Among 13 crystals of space group I-4m2 that contain nitrogen, one is sought with an elastic constant C11 of 303 GPa, within 10 GPa. Since each elastic constant C11 must be calculated with SevenNet-l3i5 in SevenNet, the candidates are taken one by one.

The following table gives the formation energy of the candidates, as obtained in earlier calculations.

| candidate | formation energy (eV/atom) |
|---|---|
| Ta2Mo2CN | -0.422 |
| Zr2HfTiN4 | -1.713 |
| Al3P2N | -0.693 |
| Hf2NbMoN4 | -1.209 |
| Hf2NbAlN4 | -1.301 |
| YSc2Ga2N5 | -1.095 |
| YSc2InN4 | -1.287 |
| Hf2TiNbN4 | -1.576 |
| GaCu2IN2 | 0.327 |
| AlGa4As4N | -0.237 |
| Zr2HfNbN4 | -1.548 |
| ZrHf2NbN4 | -1.577 |
| ZrHf2TiN4 | -1.746 |

Among crystals of space group I-4m2 that contain nitrogen, a higher formation energy has mostly been found together with a lower elastic constant C11 in earlier results. The search makes use of this.

The calculation for ZrHf2TiN4, the first candidate, yields 493 GPa.

This is too high, so a crystal with a higher formation energy is chosen next: YSc2Ga2N5, with a formation energy of -1.095 eV/atom. It gives 241 GPa.

According to a straight line through the last two points, the target lies at a formation energy of about -1.255 eV/atom. The remaining candidate closest to this is YSc2InN4 (-1.287 eV/atom), giving 300 GPa.

This agrees with the target of 303 GPa within the tolerance, which identifies the crystal sought after three runs.